Goal: the biaxial strain in the (001) plane where BaTiO3 (Amm2)'s band gap comes to 4.25 eV, within 0.01 eV. Calculations are done with PBE0 in PySCF 2.15.1. The structures come from an earlier relaxation with PBEsol. Runs are possible only at -2.4, -1.2, 0, +1.2 and +2.4 %.

The first run is at 0 %. It gives 4.31 eV.

Too high. One point cannot show the direction. We try +2.4 % and get 4.36 eV.

A straight line through the last two runs reaches the target at about -2.9 %. The nearest available setting is -2.4 %. It gives 4.25 eV.

This meets the target 4.25 eV. No further runs are needed.